For VW3 (Cmmm), a density of 16.218 g/cm³ is wanted, with a tolerance of 0.020 g/cm³. The biaxial strain in the (010) plane is changed from run to run, and the density is calculated each time with PBEsol in the unnamed code. For this question, the settings at which runs can be carried out are 0, +0.8, +1.6 and +2.4 %, and no others.

A value of 16.632 g/cm³ is found in the first run, which is made at 0 %. A value that is too high has been obtained. As stretching a crystal usually lowers its density, the next run is made at +0.8 %. This run yields 16.493 g/cm³.

From the last two runs, a straight line gives about +2.38 % for the target. The closest available setting, +2.4 %, is chosen, and 16.214 g/cm³ is found. This is within the tolerance, so the search is complete.